# Screening crystals that contain indium for a chosen band gap

The aim is to find, among 12 crystals that contain indium, a crystal whose band gap is 0.799 eV to within 0.090 eV. Each candidate is calculated in turn with LDA using SIESTA.

The table below lists the formation energy for each candidate, taken from earlier calculations.

| candidate | formation energy (eV/atom) |
|---|---|
| InAs (rock salt) | -0.0983 |
| AlIn2As3 (P-3m1) | -0.1468 |
| Al2GaIn3Sb6 (Cm) | -0.1064 |
| Al3InSbAs3 (Cm) | -0.3274 |
| AlInO3 (R-3c) | -2.6761 |
| Ga2In4Sb3As3 (P-4m2) | -0.1457 |
| Al2GaIn5As2P6 (Cm) | -0.2886 |
| Ga3In3WO12 (R3) | -2.1239 |
| Zn3GaInO6 (R3m) | -2.0111 |
| In2IBr (Cm) | -0.8753 |
| Ca2In2O5 (C2/c) | -2.4610 |
| InCoCuAu (F-43m) | 0.0867 |

Earlier results for crystals that contain indium show that those with a higher formation energy mostly have a smaller band gap, which helps guide the choice of the next candidate. First up is AlIn2As3, with a result of 0.000 eV. The result is too low, so a crystal whose formation energy is lower comes next. That is In2IBr (-0.8753 eV/atom), which gives 0.741 eV. Since this meets the target value 0.799 eV, the search is finished.